We want the lattice parameter c of TaAgS3 (Cmcm) at 7.757 Å, within 0.002 Å. Calculations with PBE in the unnamed code tell us which share of S replaced by P achieves this. Runs are available at 0, 5.56, 8.33 and 16.67 % and at no other setting, so the answer must be one of these.

The first run, at 8.33 %, gives 7.749 Å. The value lies below the target. A single run gives no direction, so we add a second run at 16.67 %, which gives 7.728 Å. We fit a straight line to the last two runs and read off about 5.2 %. The run at 5.56 %, nearest to that, gives 7.756 Å. This hits the target. The answer is 5.56 %, with 7.756 Å.